A crystal with a chosen bulk modulus among crystals of three elements

For 10 crystals of three elements I look for a bulk modulus of 14.1 GPa, allowing 2.0 GPa. The bulk modulus is calculated in SIESTA with PBE+D3, one candidate after another. Earlier calculations give the following values of volume per atom for the candidates.

| candidate | volume per atom (Å³) |
|---|---|
| Na6CdI8 (Fm-3m) | 34.230 |
| Al2AsP (R3m) | 22.107 |
| Ca2AsCl (P3m1) | 29.764 |
| Ga4AsP3 (P-43m) | 21.500 |
| ZnGeAs2 (I-42d) | 23.102 |
| Mg2PBr (R3m) | 27.402 |
| MgHgS2 (P-4m2) | 24.288 |
| MgHgI4 (P-4m2) | 41.468 |
| GaInP2 (P-4m2) | 23.515 |
| Li4PH (I4_1/a) | 13.619 |

For crystals of three elements, earlier results show that a lower bulk modulus mostly comes with a larger volume per atom. This guides my choice among the candidates.

The first candidate is MgHgS2, and its bulk modulus comes out as 59.7 GPa.

To bring the value down I take MgHgI4, whose volume per atom of 41.468 Å³ is larger. It yields 13.8 GPa.

With this result the crystal matches the target, and I stop.